# Target lattice parameter b of HfSn3O8 (Pmmm): search over pressure

The pressure at which the lattice parameter b of HfSn3O8 (Pmmm) comes to 5.0421 Å, within 0.0020 Å, is sought. Calculations were performed with PBEsol in VASP. No settings other than 0, 1.5, 3, 4.5 and 6 GPa were considered in the calculations.

A first run is made at 0 GPa. It gives 5.0753 Å. The next run used 1.5 GPa, which gave 5.0641 Å. This setting was chosen on the side indicated by physics, since pressure usually shortens the lattice parameters and the preceding value was too high. The last two runs, joined by a straight line, place the target at about 4.4 GPa. At 4.5 GPa, the nearest setting available, 5.0426 Å is obtained. The deviation from the target is within the tolerance. The search was therefore closed.

All runs described above are listed in the table below, in the order in which they were carried out.

| pressure (GPa) | b (Å) |
|---|---|
| 0 | 5.0753 |
| 1.5 | 5.0641 |
| 4.5 | 5.0426 |